# Which pressure brings the volume per atom of Hf2GeSnO8 (Immm) to its target value

Our aim was to locate the pressure at which Hf2GeSnO8 (Immm) has a volume per atom of 11.72 Å³, allowing a deviation of 0.03 Å³, and we did this through a series of PBE calculations in CP2K. Only the settings 0, 2.5, 5, 7.5 and 10 GPa were available for runs, and no values between them have been computed.

We began at 0 GPa and obtained 11.93 Å³. The value obtained so far was too high, and since pressure lowers the volume per atom, the search moved to 5 GPa, which gave 11.63 Å³. The last two runs, joined by a straight line, point to about 3.5 GPa. At 2.5 GPa, the nearest setting we could use, the calculation gave 11.77 Å³. The settings 2.5 GPa and 5 GPa are neighbours, and the target of 11.72 Å³ lies between their results, yet both miss it by more than the tolerance allows. The closest result came from 2.5 GPa, at 11.77 Å³, and a linear interpolation suggests the target would be reached at about 3.4 GPa.